Searching crystals of three elements for a given Young's modulus

The task is to find, among 11 crystals of three elements, one with a Young's modulus of 389 GPa, within 10 GPa. Candidates are calculated one by one with PET-OMAD-S in UPET. From earlier calculations, the volume per atom is known for every candidate. It is listed below.

| candidate | volume per atom (Å³) |
|---|---|
| LiBeSb (P4/nmm) | 17.44 |
| Sc5Al2N7 (C2/m) | 10.38 |
| V2AlRe (Heusler) | 13.58 |
| Si3GeC4 (P-43m) | 10.71 |
| Si3Ge4Pb (P3m1) | 23.50 |
| Nb6C5N (P-31m) | 10.85 |
| TiRu5W4 (P4/mmm) | 14.44 |
| Ca2Mg3Si (R-3m) | 24.25 |
| Pb5SeS4 (I4/mmm) | 26.29 |
| SrMgSi (P4/nmm) | 25.07 |
| GaBN2 (P3m1) | 8.58 |

In crystals of three elements, the Young's modulus is mostly lower where the volume per atom is larger. Earlier results show this, and we use it to choose.

For Pb5SeS4, the first candidate, the calculation gives 64 GPa.

Too low. Next comes a crystal with a smaller volume per atom, Nb6C5N (10.85 Å³). Result: 382 GPa.

The tolerance is met, so this is the crystal we wanted.